## Search over the pressure for a target band gap of ZnCu2GeTe4 (I-4)

The pressure at which the band gap of ZnCu2GeTe4 (I-4) reaches 0.554 eV, within 0.005 eV, is sought by calculations with HSE06 in VASP. All calculations were performed on structures relaxed with r2SCAN. No settings other than 0, 1.5, 3, 4.5 and 6 GPa were considered in the runs.

At 6 GPa, the first run yields 0.660 eV.

The first run was made at the extreme setting and gave a value that is too high, so only settings on one side remain. The next run, at 3 GPa, gives 0.611 eV.

A straight line through the last two runs reaches the target at about −0.5 GPa. The nearest available setting, 0 GPa, gives 0.557 eV.

The target of 0.554 eV is met within the tolerance, and the search is stopped.